At which pressure does the lattice parameter a of YTaO4 (P-4m2) reach 3.5501 Å, within 0.0030 Å? This is answered with revTPSS calculations in VASP 6.6.1. Runs are available only at 0, 3, 6 and 12 GPa.

The search begins at 3 GPa, with a result of 3.5635 Å. The result so far is too high, and pressure usually shortens the lattice parameters. This points to 12 GPa, which gives 3.5253 Å.

The last two runs, joined by a straight line, put the target near 6.2 GPa. The run at 6 GPa, the closest setting available, gives 3.5502 Å. The target is 3.5501 Å, and this result is within tolerance. The search ends after three runs.